### In search of the right share of P replaced by Sb: the mean nearest-neighbour distance of ZnSnP2 (I-42d)

For ZnSnP2 (I-42d), I searched for the share of P replaced by Sb that sets its mean nearest-neighbour distance to 2.5324 Å, within 0.0100 Å, using HSE06 in the unnamed plane-wave code. Only the following settings could be computed: 0, 25, 50, 75 and 100 %.

At 0 %, the result is 2.4278 Å. Because I had started at an extreme setting and fallen short, there was only one direction left to go. I moved to 50 % and obtained 2.4982 Å. By a straight line through the last two points, the target should lie around 74 %. At 75 %, the nearest setting, the result is 2.5384 Å. That result lies within the tolerance, so three runs were all it took.